# Progress on matching a set volume per atom among crystals that contain oxygen

We have been working through 10 crystals that contain oxygen to find one with a volume per atom of 9.081 Å³, within 0.200 Å³, by calculating the volume per atom of each candidate in turn with PBEsol in GPAW 26.7.0.

We started from the known mean atomic mass of all candidates, given in the table below.

| candidate | structure | mean atomic mass (u) |
|---|---|---|
| Li2TaSbO6 | R-3 | 41.3 |
| LaCo3B4O12 | R32 | 27.5 |
| SiGe3O8 | Cmmm | 31.2 |
| Cs2CuAuO4 | Amm2 | 73.8 |
| Ge3SnO8 | Cmmm | 38.7 |
| ZrTiO4 | I-4m2 | 33.8 |
| MgZn3Cd4O8 | P1 | 49.9 |
| Zr2HfSiO8 | Immm | 43.1 |
| BaY2MnO5 | Immm | 50.0 |
| Zn3CdO4 | Pm-3m | 46.6 |

Among crystals that contain oxygen, a higher mean atomic mass has generally gone together with a larger volume per atom in earlier results, so the search was steered accordingly.

The first candidate was BaY2MnO5, whose volume per atom came out as 13.669 Å³. That was higher than wanted, so the search continued with ZrTiO4, which has a lower mean atomic mass at 33.8 u. Its result was 12.720 Å³. With the value above the target, we moved to LaCo3B4O12, whose mean atomic mass of 27.5 u is lower, and found 9.227 Å³. The search therefore stopped with this crystal as the one being looked for.